At which strain along [11-20] under uniaxial stress does the volume per atom of Si5Ge (P3m1) reach 20.287 Å³, within 0.030 Å³? We answer this with calculations using PBEsol in VASP. The calculations can be done only at -2.4, -1.2, 0, +1.2 and +2.4 %.

The first setting tried is −2.4 %. It yields 20.136 Å³. The result so far is too low. We know that stretching a crystal usually gives it more volume. So the next run uses −1.2 %. It gives 20.281 Å³. The result agrees with 20.287 Å³ within the tolerance. The search ends after two runs.